I look among 8 crystals of space group P4/mmm that contain nickel for one with a Fermi velocity of 3.395 ×10⁵ m/s within 0.060 ×10⁵ m/s, calculating each candidate in turn with PBEsol in Quantum ESPRESSO 7.5. All structures come from an earlier relaxation with PBE. Below, the candidates are listed with their known mean atomic mass.

```
candidate  mean atomic mass (u)
Al2NiRu                      53
FeCo2Ni                      58
NiPt                        127
NiAgPt2                     139
FeNi                         57
Co2NiPt                      93
MnNi                         57
NiRu                         80
```

Earlier results for crystals of space group P4/mmm that contain nickel show that those with a higher mean atomic mass mostly have a lower Fermi velocity. I used this to choose among the candidates. My first calculation is for Al2NiRu and gives 5.273 ×10⁵ m/s. The result is too high. I move to a higher mean atomic mass and try NiAgPt2 (139 u), which gives 3.416 ×10⁵ m/s. With this result, the search is complete. This is the crystal I was after.